On locating a prescribed degree of spin polarisation near the Fermi level among crystals of space group R3

Among 10 crystals of space group R3, a crystal is sought whose degree of spin polarisation near the Fermi level is 94.37 %, to within 3.00 %. For this purpose the degree of spin polarisation near the Fermi level is calculated candidate by candidate with PBEsol using VASP. Values of the mean nearest-neighbour distance are available from earlier calculations for all candidates and are summarised in the following table.

```
candidate   mean nearest-neighbour distance (Å)
AlNiBi2O6                                2.0009
LaSc2TiO6                                2.0835
FeCo3Si4                                 2.2864
NbV2MoS6                                 2.3442
Mn3MoGe4                                 2.4211
V2AlGaO6                                 1.9050
Cr2GaCuSe6                               2.4121
Hf2ZnCuO6                                2.0305
TiV2RuO6                                 1.9536
NiCuSn2O6                                2.0425
```

Earlier results for crystals of space group R3 show that those with a larger mean nearest-neighbour distance mostly have a lower degree of spin polarisation near the Fermi level. This is used to guide the choice of candidates. As the first candidate, Mn3MoGe4 is taken. Its degree of spin polarisation near the Fermi level comes out as 7.90 %. The value is too low. The next candidate is therefore TiV2RuO6, whose mean nearest-neighbour distance is smaller, at 1.9536 Å, and for which 72.32 % is obtained. Since the value falls short of the target, a candidate with a smaller mean nearest-neighbour distance is chosen, namely V2AlGaO6 (1.9050 Å). The calculation yields 99.94 %. For a target of 94.37 %, the results and the rule of the search point to a mean nearest-neighbour distance between 1.9050 Å and 1.9536 Å. None of the candidates not yet computed has a mean nearest-neighbour distance in this range, and the search was therefore concluded after three runs. The closest result was that of V2AlGaO6, at 99.94 %.